This search looks for the biaxial strain in the (001) plane at which the density of Ga2O3 (C2/m) hits 5.281 g/cm³ to within 0.010 g/cm³, using GFN1-xTB as implemented in tblite. Calculations can be done at 0, +1.2, +2.4 and +3.6 %, and at no other setting.

We start at 0 % and get 5.567 g/cm³. The current result is too high. It helps to recall that stretching a crystal usually lowers its density. Following that, we moved to +1.2 %, with a result of 5.471 g/cm³.

A linear estimate from the last two runs points to about +3.6 %. We run at the closest available setting, +3.6 %, and get 5.281 g/cm³. That meets the target of 5.281 g/cm³ within the tolerance, so no further runs are needed.